# Identifying a crystal with the target lattice parameter a among crystals of space group P6_3mc

We search 9 crystals of space group P6_3mc for a lattice parameter a of 3.25 Å, within 0.04 Å, with one MS2 calculation in GPAW per candidate.

The table gives the known mean atomic mass of each candidate.

| candidate | mean atomic mass (u) |
|---|---|
| ZnS | 48.7 |
| SiC | 20.0 |
| SiSn | 73.4 |
| GeC | 42.3 |
| SnC | 65.4 |
| KSnAs | 77.6 |
| LuAuGe | 148.2 |
| HfC | 95.3 |
| KSnSb | 93.2 |

Earlier results for crystals of space group P6_3mc show that those with a higher mean atomic mass mostly have a larger lattice parameter a, which guides the choice.

SiC comes first and gives 3.08 Å.

This is too low, so a crystal with a higher mean atomic mass follows: GeC (42.3 u), which gives 3.24 Å.

This result is within tolerance of the target, so this is the crystal sought.